Ni3Si (Cu3Au type), volume per atom. Want 10.12 Å³, within 0.01 Å³. Will scan pressure. PBEsol calculations in Quantum ESPRESSO. The available settings are 0, 1.5, 3 and 6 GPa. Nothing in between can be run.

At 0 GPa the value is 10.37 Å³.

So far the value is too high. We know that pressure lowers the volume per atom. That points to 3 GPa, which gives 10.24 Å³.

A line through the last two points hits the target near 5.8 GPa. Closest option is 6 GPa. Got 10.12 Å³.

This meets the target of 10.12 Å³. Done after three runs.